We seek the pressure at which RbSrLaTeO6 (F-43m) attains a band gap of 3.27 eV to within 0.02 eV, determining it through PBE calculations in GPAW. In practice this question can only be addressed at 0, 1.5, 3, 4.5 and 6 GPa, since these are the only settings at which runs are possible.

The search begins at 0 GPa, where the result is 3.06 eV. A value that is too low at the very end of the range leaves only the settings on one side to be tried, and the search accordingly moved to 3 GPa, where the result was 3.27 eV. Since this meets the target of 3.27 eV within the tolerance, the search ended here, having required two runs in all.